We search 11 crystals that contain palladium for one with a mean nearest-neighbour distance of 2.3648 Å, within 0.0200 Å, and calculate each candidate in turn with PET-OMAD-S in UPET. The table lists the mean atomic mass of each candidate, which is already known.

| candidate | mean atomic mass (u) |
|---|---|
| NiPd2PtSi4 (Pm) | 72 |
| Pd3PtSiGe3 (Imm2) | 95 |
| ZnPd (P4/mmm) | 86 |
| Mg4Ag3PdSb4 (P-43m) | 85 |
| AuPdSn2 (P-3m1) | 135 |
| Na2PdC2 (P-3m1) | 35 |
| LiPd2Pb (Heusler) | 107 |
| Pd2Pt2Si3Ge (Pm) | 95 |
| Cu3Au4PdSn4 (C2/m) | 130 |
| PdSn2 (fluorite) | 115 |
| Au3Pd (I4/mmm) | 174 |

Earlier results for crystals that contain palladium suggest a rule of thumb. If the mean atomic mass is higher, the mean nearest-neighbour distance is mostly larger as well, and this steers the search.

First comes Au3Pd, with a result of 2.8345 Å.

The result is too high. Next comes LiPd2Pb, whose mean atomic mass is lower at 107 u, and it yields 2.7662 Å.

Since the value is too high, we try Na2PdC2, which has a lower mean atomic mass (35 u). It gives 1.9534 Å.

From the last two points, a straight line gave about 71 u for the mean atomic mass at the target. NiPd2PtSi4, with 72 u, was nearest among those left and gave 2.3746 Å.

So this crystal is the one we look for, found after four runs.